Which of these 11 crystals that contain magnesium has a c-axis lattice thermal conductivity at 300 K of 3.1 W/(m K), to within 0.6 W/(m K)? We find out by calculating candidates one after another with PET-OMAD-S in UPET. Earlier calculations give the following Debye temperature for each candidate.

| candidate | structure | elastic Debye temperature (K) |
|---|---|---|
| MgZnTe2 | P-4m2 | 197.7 |
| MgSnB2O6 | R-3 | 684.6 |
| Mg3HgS4 | P-4m2 | 253.2 |
| MgTe | wurtzite | 181.6 |
| MgHg2S3 | I-4m2 | 187.4 |
| MgGeN2 | R-3m | 819.4 |
| MgCO3 | R-3c | 769.3 |
| SrMg2As2 | P-3m1 | 342.0 |
| MgAg2SnSe4 | I-42m | 184.1 |
| SrMg2Sb2 | P-3m1 | 260.2 |
| Mg3ZnGe2O8 | R-3m | 670.8 |

The choice is guided by earlier results for crystals that contain magnesium, where a higher Debye temperature usually came with a higher c-axis lattice thermal conductivity at 300 K.

1. First up is MgHg2S3, with a c-axis lattice thermal conductivity at 300 K of 0.7 W/(m K).
2. The result is below target, so a higher Debye temperature is called for. Mg3HgS4 has 253.2 K and comes out at 1.2 W/(m K).
3. We fell short, so the next pick has a higher Debye temperature. That is SrMg2As2, with 342.0 K, giving 6.4 W/(m K).
4. Linear estimate from the last two results: a Debye temperature of about 285.6 K. Among the candidates left, SrMg2Sb2 is closest (260.2 K) and gives 5.6 W/(m K).

No hit this time. With a target of 3.1 W/(m K) and the rule we searched by, the Debye temperature we need lies between 253.2 K and 260.2 K, and none of the untried candidates falls inside it. This is after four runs. The closest value on record is Mg3HgS4's, 1.2 W/(m K).